## Searching platinum-doped crystals for a target maximum gap near the Fermi level

The target is a maximum gap near the Fermi level of 0.702 eV, within 0.060 eV. There are 11 platinum-doped crystals to choose from. Candidates are calculated one by one, using r2SCAN in the unnamed code.

Each candidate's distance to the site's neighbours comes from an earlier calculation. The table gathers these values.

| candidate | crystal structure | defect | mean distance to neighbours (Å) |
|---|---|---|---|
| GeO2 | P4_2/mnm | Pt-doped, cell of 24 atoms | 1.98 |
| Zr3Ni3Sb4 | I-43d | Pt-doped, cell of 40 atoms | 2.75 |
| ZnS | zinc blende | Pt-doped, cell of 32 atoms | 2.38 |
| Ni2SiO4 | spinel | Pt-doped, cell of 28 atoms | 2.23 |
| BiFeO3 | R3c | Pt-doped, cell of 40 atoms | 2.06 |
| ZnSe | wurtzite | Pt-doped, cell of 36 atoms | 2.50 |
| LiNb3O8 | Cmcm | Pt-doped, cell of 48 atoms | 1.97 |
| MgO | rock salt | Pt-doped, cell of 54 atoms | 2.24 |
| NiSnF6 | R-3 | Pt-doped, cell of 32 atoms | 1.96 |
| Hf3N4 | I-43d | Pt-doped, cell of 28 atoms | 2.35 |
| CuSbS2 | Pnma | Pt-doped, cell of 32 atoms | 2.48 |

The choice is guided by earlier results. In platinum-doped crystals, the distance to the site's neighbours and the maximum gap near the Fermi level mostly move in opposite directions. A larger distance to the site's neighbours points to a smaller maximum gap near the Fermi level.

The search begins with Pt-doped MgO. The maximum gap near the Fermi level is 1.737 eV. That is too high. So the next crystal should have a larger distance to the site's neighbours. The choice is Pt-doped Zr3Ni3Sb4, with a distance to the site's neighbours of 2.75 Å. It gives 0.502 eV. The value is too low. The next crystal, Pt-doped ZnSe, has a smaller distance to the site's neighbours: 2.50 Å. It gives 0.665 eV. This is the crystal we were looking for.